At which biaxial strain in the (0001) plane does the volume per atom of Ru6WMo (P-6m2) reach 14.86 Å³, within 0.03 Å³? We answer this with calculations using PET-OMat-S in UPET 0.3.1. The available settings are 0, +1, +2 and +3 %, and runs can only be done at these values.

The first run, at 0 %, gives 14.29 Å³.
So far the value is too low. Here some physics helps: stretching a crystal usually gives it more volume. Following that, we try +1 % and get 14.47 Å³.
With a straight line through the two latest results, we expect the target near +3.2 %. The nearest setting we have is +3 %, and there we get 14.85 Å³.
We have hit the target of 14.86 Å³ closely enough, so no more runs are needed. In total the search took three runs.